The biaxial strain in the (001) plane giving a density of 5.17 g/cm³ ± 0.02 g/cm³ for ScTi3N4 (Pm-3m) is sought. Runs are made with PET-OMAD-S in UPET 0.3.1. Only the settings -2, -1, 0, +1 and +2 % are available for calculation.

At 0 %, 5.26 g/cm³ is obtained. Result so far: too high. It is known that stretching a crystal usually lowers its density. Accordingly, +2 % was run next and gave 5.08 g/cm³. A straight line through the last two runs reaches the target at about +1.0 %. The nearest available setting, +1 %, gives 5.17 g/cm³. This is within the tolerance, and the search ends.